One candidate at a time, WC calculations in SIESTA 5.4.2 give the band gap of 11 crystals of space group I-42d until one reaches 0.521 eV, within 0.050 eV. Candidates with their known mean atomic mass:

\begin{tabular}{lr}
\hline
candidate & mean atomic mass (u) \\
\hline
GaCuS2 & 49.3 \\
GaAgTe2 & 108.2 \\
InCuSe2 & 84.1 \\
MgGeAs2 & 61.7 \\
GaCuSe2 & 72.8 \\
ZnSnSb2 & 106.9 \\
MgSnAs2 & 73.2 \\
GeSe2 & 76.9 \\
CdCN2 & 38.1 \\
InAlSb2 & 96.3 \\
GaCuTe2 & 97.1 \\
\hline
\end{tabular}

In earlier results on crystals of space group I-42d, mean atomic masses and band gaps mostly move in opposite directions: a higher mean atomic mass, a smaller band gap. That guides the choice. To begin, GaAgTe2 was calculated. It gives 0.237 eV. To bring the value up, the next candidate has a lower mean atomic mass: GaCuTe2 (97.1 u). It returns 0.305 eV. Linear estimate from the last two results: a mean atomic mass near 61.8 u. Of the remaining candidates, MgGeAs2, at 61.7 u, comes nearest. Result: 0.520 eV. This is the crystal that was looked for.